The aim is to identify, among 10 crystals that contain barium, one with a band gap of 0.6 eV (within 0.1 eV), calculating candidates one after another with PBE in GPAW.

Earlier calculations provide the formation energy of each candidate, as given in the table below.

```
candidate             formation energy (eV/atom)
BaICl (half-Heusler)                       -2.22
BaPd2SbP (P4mm)                            -0.73
BaSrZr2O6 (Pmm2)                           -3.28
Ba2NbBiO6 (Fm-3m)                          -2.44
Ba3Cr2O8 (R-3m)                            -2.49
Ba2TaSbO6 (P4/mmm)                         -2.42
BaFeCuAs2 (I-4m2)                          -0.55
BaSrTi2O6 (Cm)                             -3.09
BaMnSbF (P4/nmm)                           -1.73
BaSrZrTiO6 (F-43m)                         -3.18
```

Among crystals that contain barium, a higher formation energy has mostly gone with a smaller band gap in earlier results, and the choice of candidates follows this trend.

The first candidate is BaICl, with a calculated band gap of 4.5 eV.

The value lies above the target. The search therefore moves to BaFeCuAs2, whose formation energy of -0.55 eV/atom is higher, and obtains 0.0 eV.

From a straight line through the two most recent results, the target corresponds to a formation energy of roughly -0.77 eV/atom. The nearest remaining candidate, BaPd2SbP (-0.73 eV/atom), gives 0.0 eV.

Below target. Next is BaMnSbF, chosen for its lower formation energy (-1.73 eV/atom), with the result 0.6 eV.

This crystal is therefore the one sought, and the search ends here.